The aim is the biaxial strain in the (001) plane that brings the volume per atom of ZnCdTeSe (Pmm2) to 27.462 Å³, within 0.050 Å³. Calculations with Stillinger-Weber in LAMMPS answer this. Calculations are available only at -2, -1, 0, +1 and +2 %.

The calculation at -1 % comes first and gives 27.735 Å³. The result is too high. It is known that stretching a crystal usually gives it more volume, which points to -2 %. The run at -2 % gives 27.463 Å³. This is within tolerance of the target, and the search ends.